### Memo: strain along [001] under uniaxial stress needed to reach a target uniaxial stress for WMo3 (P2/m)

Target: a uniaxial stress of -6.69 GPa for WMo3 (P2/m), within 0.90 GPa. The setting varied is strain along [001] under uniaxial stress, and the uniaxial stress is calculated with EAM using LAMMPS 22 Jul 2025. Only the following settings can be checked: -2.4, -1.2, +1.2 and +2.4 %.

The first run, at +1.2 %, gives 4.12 GPa. Current result: too high. It is known that more stretching needs more tensile stress. That points to -1.2 %, which gives -4.28 GPa. Drawing a straight line through the last two results puts the target near -1.9 %. At -2.4 %, the nearest setting available, the result is -8.68 GPa. Between -2.4 % and -1.2 %, which are adjacent settings, the results straddle the target of -6.69 GPa. Neither falls within tolerance, so the search stops with no setting found. -2.4 % comes closest with -8.68 GPa, and a straight line between the two results gives roughly -1.9 %.

Run log, in chronological order:

```
strain (%),uniaxial stress (GPa)
1.2,4.12
-1.2,-4.28
-2.4,-8.68
```